**Target uniaxial stress for NiPdSiGe (Pmc2_1): search over strain along [100] under uniaxial stress**

At which strain along [100] under uniaxial stress does the uniaxial stress of NiPdSiGe (Pmc2_1) come to −0.85 GPa, within 0.10 GPa? Calculations with PET-OMat-S in UPET are used to answer this. Calculations are available only at the following settings: -2.4, -1.2, +1.2 and +2.4 %.

Starting at −2.4 %, the calculation returns −1.43 GPa. It is known that more stretching needs more tensile stress. As the value was too low, the search moved to −1.2 %, and the result was −0.81 GPa. The result agrees with the target of −0.85 GPa within the tolerance, so no further runs were made.